Worked example: choosing among crystals of space group Cm that contain oxygen by band gap

In this exercise we search among 12 crystals of space group Cm that contain oxygen for one whose band gap is 1.6 eV within 0.1 eV. Each candidate is calculated in turn with r2SCAN+rVV10 in VASP. We start from structures that had already been relaxed with PBE. Each candidate is listed below together with its mean atomic mass, which is known beforehand.

```
candidate,mean atomic mass (u)
Sc2SiGeO7,27.51
Be5CdO6,21.12
AlInO3,37.96
ZnBe5O6,17.20
CsLiH4SO5,21.33
TaNbAl2O8,37.98
Sc2AlGaO6,28.26
ScAlO3,23.99
Ga3InO6,42.00
MgCoO2,28.81
Lu2AlGaO6,54.26
Tl6SbAsO6,108.50
```

For crystals of space group Cm that contain oxygen, earlier results indicate that mean atomic mass and band gap mostly run against each other. A higher mean atomic mass tends to mean a smaller value of band gap, and we let this steer the search.

The search opens with Be5CdO6, whose band gap is 3.0 eV.

This is too high, so we turn to a crystal with a higher mean atomic mass: Ga3InO6, whose mean atomic mass is 42.00 u. It gives 1.9 eV.

From a linear estimate through the last two results, the target should lie at a mean atomic mass near 47.69 u. Of the candidates still open, Lu2AlGaO6 at 54.26 u is nearest. It gives 3.9 eV.

Contrary to our rule of thumb, Lu2AlGaO6 takes us further from the target. Clearly the mean atomic mass does not decide everything, and the search goes on. We are above the target and therefore move to a higher mean atomic mass. For Tl6SbAsO6, at 108.50 u, we find 1.5 eV.

With this result the search ends, since the crystal matches the target of 1.6 eV.